This section describes a search among 11 crystals of space group P-3m1 for a minimum direct gap of 0.43 eV, allowing 0.09 eV. Candidates are calculated one at a time with PBEsol in VASP. Earlier calculations provide the formation energy of every candidate. These values are collected in the following table.

```
candidate   formation energy (eV/atom)
Ti2CN4                          -0.971
Th2ZrO6                         -3.797
BaZn2P2                         -0.674
TiGeO4                          -2.341
CaAg2S2                         -0.900
Rb2LiRhCl6                      -1.509
Mg2SnO4                         -2.178
Ca2MgSe3                        -1.768
K3Cr2CuO8                       -1.853
CaMg2N2                         -0.916
YIn5N6                          -0.202
```

Among crystals of space group P-3m1, a higher formation energy mostly goes with a smaller minimum direct gap, as earlier results show. This tells us which candidates to try first.

The first candidate is TiGeO4. Its minimum direct gap is 3.09 eV. We are above the target, so a crystal with a higher formation energy comes next. For YIn5N6, with -0.202 eV/atom, the value is 0.46 eV. This is close enough to the target of 0.43 eV, so this is the crystal we set out to find.